Finding the pressure that gives Ag (fcc) a chosen product of resistivity and mean free path

What pressure brings the product of resistivity and mean free path of Ag (fcc) to 8.271 ×10⁻¹⁶ Ω m²? We accept anything within 0.009 ×10⁻¹⁶ Ω m² and find it with AM05 calculations in VASP. The list of possible settings is short: 0, 1.5, 3 and 4.5 GPa. Nothing outside that list can be run.

A first run at 0 GPa gives 8.346 ×10⁻¹⁶ Ω m².
Starting at the edge of the available settings gave a value above what we want. Nothing lies past that edge, so the search can only continue inward, with 3 GPa. That run gives 8.217 ×10⁻¹⁶ Ω m².
A straight line through the last two runs reaches the target at about 1.7 GPa. The nearest setting we can use is 1.5 GPa, and it gives 8.270 ×10⁻¹⁶ Ω m².
That is within the tolerance, and the search stops after three runs.

Here are all the runs described above, in the order they were made.

| pressure (GPa) | resistivity × mean free path (×10⁻¹⁶ Ω m²) |
|---|---|
| 0 | 8.346 |
| 3 | 8.217 |
| 1.5 | 8.270 |